### Search over biaxial strain in the (001) plane for a set density of Y2ScInN4 (Cm)

Aim: find the biaxial strain in the (001) plane at which Y2ScInN4 (Cm) has a density of 6.078 g/cm³ (tolerance 0.020 g/cm³). Method: r2SCAN, run in the unnamed plane-wave code. Possible settings for the runs: -2, -1, 0, +1 and +2 % only.

Began at +2 % and got 5.963 g/cm³. The result is too low, and stretching a crystal usually lowers its density. Moved to +1 % accordingly, which gives 6.032 g/cm³.

Drawing a straight line through the last two points puts the target near +0.3 %. The closest setting on offer is 0 %. Result: 6.108 g/cm³. No setting meets the tolerance. 0 % and +1 % are neighbours and the target of 6.078 g/cm³ lies between their results, but neither is close enough. Closest is 0 %, at 6.108 g/cm³. A straight line between the two reaches the target at about +0.4 %.